Which of 11 crystals of two elements has a minimum direct gap of 2.824 eV, within 0.200 eV? The minimum direct gap is calculated for one candidate at a time, with EV93 in VASP. All structures come from an earlier relaxation with r2SCAN.

The candidates and their known mean atomic masses are listed below.

\begin{tabular}{lrr}
\hline
candidate & structure & mean atomic mass (u) \\
\hline
CdO2 & Pa-3 & 48 \\
SiC & R3m & 20 \\
GeSe2 & I-42d & 77 \\
Al2O3 & R-3c & 20 \\
CdS & zinc blende & 72 \\
WO3 & P4/ncc & 58 \\
SiGe & P-3m1 & 50 \\
BaO & rock salt & 77 \\
GaN & rock salt & 42 \\
BeS & zinc blende & 21 \\
SiGe & Pmma & 50 \\
\hline
\end{tabular}

For crystals of two elements, earlier results link the mean atomic mass and the minimum direct gap. A higher mean atomic mass mostly means a smaller minimum direct gap. The choice of candidates follows this rule.

1. The search begins with CdS. Its minimum direct gap is 1.813 eV.
2. Since the value is too low, we move to a lower mean atomic mass. The candidate is SiGe (P-3m1) (50 u), which gives 0.473 eV.
3. The result for SiGe (P-3m1) moved away from the target, against the rule of thumb. So the mean atomic mass is not all that counts. The search goes on. Since the value is too low, we move to a lower mean atomic mass. The candidate is BeS (21 u), which gives 5.817 eV.
4. A straight line through the last two points suggests a mean atomic mass of about 37 u. The candidate left that comes nearest is GaN, with 42 u. It gives 2.836 eV.

This matches the target of 2.824 eV. The search stops with this crystal.